My goal was a lattice parameter a of 4.00 Å for InSbAsP (R3m), within 0.01 Å, by adjusting the pressure. I did the calculations in VASP at the r2SCAN+rVV10 level. I can't choose the setting freely. The runs can be done at 0, 1, 2 and 4 GPa and at no other values.

The first calculation was at 0 GPa. It came out at 4.07 Å.

The last result was too high, and since pressure usually shortens the lattice parameters, 2 GPa was the sensible next setting. That run gave 4.03 Å.

A straight line through the last two runs reaches the target at about 3.5 GPa. The nearest setting I could use was 4 GPa, and it gave 3.98 Å.

I ended without a setting that works. 2 GPa and 4 GPa are adjacent settings whose results bracket 4.00 Å, yet both miss the tolerance. 4 GPa comes closest at 3.98 Å, and interpolating linearly puts the target near 3.2 GPa.